We want to find, among 9 crystals that contain magnesium, one with a band gap of 2.78 eV (within 0.10 eV). Each candidate is calculated in turn using PBEsol in SIESTA. Before these calculations, the structures had been relaxed with a different method, rev-vdW-DF2. The mean atomic mass is already known for every candidate, as listed below.

| candidate | structure | mean atomic mass (u) |
|---|---|---|
| MgB2H8 | P-3m1 | 4.91 |
| MgGeO2 | P4mm | 32.23 |
| MgSnO2 | P4mm | 43.75 |
| MgSnO2 | Pm | 43.75 |
| MgIn2H8 | P-3m1 | 23.82 |
| MgPbO2 | P4mm | 65.88 |
| MgAl2H8 | P-3m1 | 7.85 |
| Mg5CdS6 | Cmm2 | 35.52 |
| MgGa2H8 | P-3m1 | 15.62 |

For crystals that contain magnesium, earlier results show that those with a higher mean atomic mass mostly have a smaller band gap. That helps decide which candidate to try next. Starting with MgAl2H8, the calculated band gap is 4.17 eV. This is too high. Going to a higher mean atomic mass leads to MgIn2H8, at 23.82 u, which gives 2.80 eV. This crystal matches the target within tolerance, which ends the search.